I want to know at which biaxial strain in the (010) plane the volume per atom of AlNiCu2 (P2/m) comes to 11.82 Å³, within 0.02 Å³. To find out, I run PBEsol calculations in VASP. The settings at which I am able to carry out runs are 0, +1.2, +2.4 and +3.6 %.

I begin at 0 %, which gives 11.67 Å³. My result is too low at this point. Since stretching a crystal usually gives it more volume, the next setting should be +2.4 %. It gives 11.95 Å³. The linear estimate from the last two runs puts the target at about +1.3 %. The nearest setting I can use is +1.2 %, and there I get 11.81 Å³. This result lies within the tolerance of the target value, so no further run is needed.

The table below lists all the runs I have just described, in the order in which I made them.

| strain (%) | volume per atom (Å³) |
|---|---|
| 0 | 11.67 |
| 2.4 | 11.95 |
| 1.2 | 11.81 |